**Tuning the volume per atom of In8Sb3As5 (Pm) by biaxial strain in the (100) plane**

For In8Sb3As5 (Pm), the question is which biaxial strain in the (100) plane gives a volume per atom of 32.9 Å³, with a tolerance of 0.1 Å³. The runs use PET-OMat-S in UPET. Calculations are available only at -1.5, 0, +1.5 and +3 %.

At +3 %, the first calculation gives 33.5 Å³. So far the value is too high. It is known that stretching a crystal usually gives it more volume, and this points to 0 % as the next setting. The calculation there gives 32.2 Å³. The last two runs, joined by a straight line, point to about +1.6 %. The nearest setting on offer is +1.5 %. It gives 32.9 Å³. That is close enough to the target of 32.9 Å³, and the search stops here.